Target: a band gap of 0.620 eV, within 0.080 eV, among 9 crystals that contain tellurium. Candidates are computed one by one using vdW-DF-cx in SIESTA 5.4.2. These calculations use structures relaxed with PBE.

The known mean atomic mass of each candidate:

```
candidate        structure  mean atomic mass (u)
Zn2Hg2TeSeS2            Pm                100.33
ZnBe3Te2S2             R3m                 51.47
Ag2Te               P2_1/c                114.45
Li2Te         antifluorite                 47.16
NiPdTe4               C2/m                112.59
Mg2Zn2Te3Se            R3m                 80.14
Hg5Te3Se2              R3m                154.37
BaAl4PbTe8            P422                105.23
Ge2Sb2Te5               Cm                114.09
```

Following earlier results for crystals that contain tellurium, in which a higher mean atomic mass mostly came with a smaller band gap, the choice is made accordingly.

The first candidate is NiPdTe4, with a band gap of 0.000 eV. Below the target, hence Zn2Hg2TeSeS2 next, whose mean atomic mass of 100.33 u is lower. Result: 0.156 eV. From a straight line through the last two points, the mean atomic mass should be near 63.86 u. We choose ZnBe3Te2S2, with 51.47 u, and obtain 1.931 eV. A linear estimate from the last two results points to a mean atomic mass near 87.56 u, so we take Mg2Zn2Te3Se (80.14 u), the nearest remaining, and get 1.415 eV. After four runs, the search stops without a find. Going by the results and the search rule, the mean atomic mass should be between 80.14 u and 100.33 u, and none of the remaining candidates has a value in that range. The closest was Zn2Hg2TeSeS2, with 0.156 eV.